I looked for a crystal among 10 crystals of space group R-3c whose volume per atom is 17.68 Å³ to within 0.10 Å³, computing one at a time with PBE+U in VASP 6.6.1. The table gives the mean atomic mass, known beforehand for all candidates.

```
candidate  mean atomic mass (u)
Ba3MnZnO6                  57.1
Ca3ScFeO6                  28.8
Sr3MnCoO6                  43.0
EuIr3Ge7                  112.5
Mn3CoCuO6                  34.8
CoIrPb3O6                  88.1
Ba3ScFeO6                  55.3
Sr3ScCrO6                  41.4
Sr3ScFeO6                  41.8
Ba3MnPtO6                  68.9
```

For crystals of space group R-3c, previous calculations show mean atomic mass and volume per atom mostly rising together: a higher mean atomic mass, a larger volume per atom. The choice follows from that.

Starting with Sr3ScFeO6: 14.06 Å³.

As the value fell short of the target, CoIrPb3O6, whose mean atomic mass is higher at 88.1 u, was calculated next and gave 14.93 Å³.

Too low. A higher mean atomic mass should help, so the next candidate is EuIr3Ge7, with a mean atomic mass of 112.5 u. It gives 17.66 Å³.

That is the one, so no further candidates need to be checked.